The aim is to find the strain along [100] under uniaxial stress at which Al2CuRu (Cmme) has a volume per atom of 13.426 Å³, to within 0.020 Å³. Runs are made with MACE-MPA-0 in MACE. Possible runs are restricted to the settings -2.4, -1.2, 0, +1.2 and +2.4 %.

Run 1 is at 0 %. It gives 13.534 Å³.

So far the result is too high. From physics we know that stretching a crystal usually gives it more volume. Following that, the next run is at -1.2 %, which gives 13.437 Å³.

Since this lies within the tolerance, the setting is accepted and the search ends.